Among 11 crystals of space group P-42m, I looked for one with a minimum optical phonon frequency of 24.91 cm⁻¹ to within 5.00 cm⁻¹. The calculations were done with PET-OMat-S in UPET 0.3.1, one candidate at a time.

Here is the bulk modulus of each candidate, as known from earlier calculations:

```
candidate     bulk modulus (GPa)
YAl2InN4                  144.65
ScAl2GaN4                 165.87
YAlGa2N4                  146.62
ScAl2InN4                 154.61
Al2GaInN4                 164.54
NaLi2HfCuSe4               24.79
Zn2CdHgTe4                 37.88
Al5Ga2InN8                175.10
Si14GeSn                   80.51
GeSnC6                    217.11
ScAlGa2N4                 159.74
```

In earlier results for crystals of space group P-42m, the ones with a higher bulk modulus were mostly also the ones with a higher minimum optical phonon frequency, and that guided the order of the search. First came GeSnC6. Its minimum optical phonon frequency came out at 186.83 cm⁻¹. The value is too high, so the next choice was Zn2CdHgTe4, whose bulk modulus is lower at 37.88 GPa. It came out at 27.29 cm⁻¹. Since that is close enough to 24.91 cm⁻¹, this crystal is the one the search was meant to find, and the search ends after two runs.